## Target maximum zone-centre phonon frequency without LO shift within a group of crystals of space group Immm that contain nitrogen

Search over 8 crystals of space group Immm that contain nitrogen for a maximum zone-centre phonon frequency without LO shift of 613 cm⁻¹, within 2 cm⁻¹. Method: r2SCAN. Program: the unnamed code. One candidate per run.

The table below gives the mean nearest-neighbour distance of every candidate. These values come from earlier calculations.

```
candidate	mean nearest-neighbour distance (Å)
Y3In2N5	2.39
YSc2N3	2.27
Sc2InN3	2.24
Lu2YN3	2.37
Sc3In2N5	2.26
Al3In2N5	2.09
YSc2In2N5	2.28
YGa2N3	2.12
```

For crystals of space group Immm that contain nitrogen, earlier results indicate that the maximum zone-centre phonon frequency without LO shift is mostly lower where the mean nearest-neighbour distance is larger. The search uses this to decide which candidate to try.

1. The first candidate is Sc2InN3. Its maximum zone-centre phonon frequency without LO shift is 560 cm⁻¹.
2. That is too low. So the next candidate has a smaller mean nearest-neighbour distance: YGa2N3, with 2.12 Å. It gives 613 cm⁻¹.

This is the crystal searched for. The search ends.